Target: an in-plane stress of -1.7 GPa for CoPd2RuSi8 (P4mm), within 0.3 GPa, to be reached by adjusting the biaxial strain in the (001) plane. Runs use PBEsol in Quantum ESPRESSO 7.5. Possible settings: -3, -1.5, +1.5 and +3 % only.

Run one is at +1.5 % and gives 1.6 GPa. Current result too high, and more stretching needs more tensile stress, so the search moves to -3 %. Result: -3.4 GPa.

The last two runs give a linear estimate of about -1.5 %. Nearest available: -1.5 %, with -1.6 GPa. Target reached within the tolerance after three runs, so no further runs are needed.